Setting the volume per atom of CoPt2RuSi4 (Pm) by adjusting the pressure

Here I determine the pressure at which CoPt2RuSi4 (Pm) reaches a volume per atom of 13.52 Å³, within 0.02 Å³, by calculation with r2SCAN in VASP 6.6.1. Only the following settings can be computed: 0, 1.5, 3, 4.5 and 6 GPa.

The first run, at 0 GPa, gives 13.80 Å³. With the value too high, I use the fact that pressure lowers the volume per atom and pick 3 GPa next. This gives 13.61 Å³. A straight line through the last two runs reaches the target at about 4.4 GPa. The nearest available setting is 4.5 GPa, which gives 13.51 Å³. The result lies within the tolerance, and I end the search.